# Adjusting biaxial strain in the (10-10) plane to reach a target minimum direct gap in K4ZnBiAs (R3m)

Target for this search: a minimum direct gap of 0.866 eV for K4ZnBiAs (R3m), within 0.004 eV, set by choosing the biaxial strain in the (10-10) plane. The runs are done with r2SCAN in the unnamed code. We can run the calculations at -1, -0.5, 0, +0.5 and +1 %, and at no other settings.

The first run, at 0 %, gives 0.925 eV.
Next comes +0.5 %, because the value is too high and one run alone does not tell which way to go. This gives 0.896 eV.
The linear estimate through the last two points is about +1.02 %. At +1 %, the nearest setting available, the result is 0.866 eV.
That is close enough to 0.866 eV, and the search stops after three runs.